Which of 11 crystals that contain zirconium attains a band gap of 4.71 eV, within a tolerance of 0.20 eV? Candidates are calculated in turn, at the PBE level in CP2K.

The candidates, together with their mean atomic mass, already known, are set out below.

```
candidate           mean atomic mass (u)
ZrHf2Pb3O9 (Amm2)                   80.9
ZrGeO4 (P2/c)                       38.0
ZrGeTe4 (Cmc2_1)                   112.4
ZrHfSO (P3m1)                       79.4
ZrWO5 (C2)                          50.7
Zr3HfO8 (P2)                        48.3
ZrSiO4 (P-6m2)                      30.6
ZrTiPd2Sn2 (P-4m2)                  98.2
Zr2NbNiSi4 (Pm)                     55.8
ZrHfN2 (C2/m)                       74.4
ZrNb3WC5 (R3m)                      61.4
```

The choice is guided by earlier results for crystals that contain zirconium, in which the band gap is mostly smaller where the mean atomic mass is higher. We begin with ZrTiPd2Sn2, which gives 0.50 eV. To raise the result, a candidate with a lower mean atomic mass is needed, and ZrGeO4 (38.0 u) is calculated next, giving 3.23 eV. The value lies below the target, and ZrSiO4, whose mean atomic mass of 30.6 u is lower, is tried next. The result is 4.84 eV. This crystal therefore meets the requirement, and the search is complete.